The aim here is to find which of 13 crystals of four elements has a formation energy of -1.6955 eV/atom within 0.1000 eV/atom, calculating the formation energy with r2SCAN in VASP for one candidate at a time.

The table below lists the mean nearest-neighbour distance of each candidate, as known from earlier calculations.

```json
[
  {"candidate": "AlGa3In6P10 (C2)", "mean nearest-neighbour distance (Å)": 2.4670},
  {"candidate": "TiTaNb2Re4 (P2_1/m)", "mean nearest-neighbour distance (Å)": 2.7116},
  {"candidate": "TaAlPb2O6 (Pmm2)", "mean nearest-neighbour distance (Å)": 2.0718},
  {"candidate": "CaTiAl2O6 (P4/mmm)", "mean nearest-neighbour distance (Å)": 1.9463},
  {"candidate": "Zr2HfGeO8 (Amm2)", "mean nearest-neighbour distance (Å)": 1.9569},
  {"candidate": "Y4InAgHg2 (R-3m)", "mean nearest-neighbour distance (Å)": 3.1481},
  {"candidate": "Si2SnCO8 (Imm2)", "mean nearest-neighbour distance (Å)": 1.5685},
  {"candidate": "Cd4Te2SeS (Pm)", "mean nearest-neighbour distance (Å)": 2.6517},
  {"candidate": "PtIrSiGe (Pmn2_1)", "mean nearest-neighbour distance (Å)": 2.4358},
  {"candidate": "NiPdRu2Si8 (P2/m)", "mean nearest-neighbour distance (Å)": 2.3789},
  {"candidate": "Cd4SiSnO8 (P2/m)", "mean nearest-neighbour distance (Å)": 2.0363},
  {"candidate": "NbCu3S2O2 (Cmm2)", "mean nearest-neighbour distance (Å)": 2.1044},
  {"candidate": "InCuSeS (I2_12_12_1)", "mean nearest-neighbour distance (Å)": 2.3865}
]
```

Since earlier results for crystals of four elements mostly pair a larger mean nearest-neighbour distance with a higher formation energy, candidates were chosen with this in mind.

For TiTaNb2Re4, the first candidate, the calculated formation energy is -0.2738 eV/atom. Since the result lies above the target, the next candidate has a smaller mean nearest-neighbour distance. It is NbCu3S2O2, at 2.1044 Å, and it gives -0.9284 eV/atom. To bring the value down, the search moves to a smaller mean nearest-neighbour distance and takes CaTiAl2O6 (1.9463 Å), which gives -2.9368 eV/atom. Drawing a straight line through the last two points gives a mean nearest-neighbour distance of roughly 2.0440 Å for the target, and the nearest remaining candidate, Cd4SiSnO8 (2.0363 Å), yields -1.7018 eV/atom. This is the crystal that was sought, and the search ends here.